To establish the share of S replaced by Se at which the lattice parameter c of ZrS2 (CdI2 type) equaled 6.20 Å to within 0.02 Å, a series of rev-vdW-DF2 calculations was run in CP2K 2026.2. Only the settings 0, 25, 50, 75 and 100 % were available for the calculations.

At 25 %, the initial run resulted in 5.93 Å. The first value was too low. To find the direction of change, a run at 0 % was added, yielding 5.80 Å.

A straight line through the last two runs reached the target at about 77 %. The nearest available setting, 75 %, gave 6.13 Å. A linear estimate based on the last two runs gave about 91 %, and the next calculation was made at the nearest setting, 100 %. It gave 6.21 Å. With this value within the tolerance, the search ended.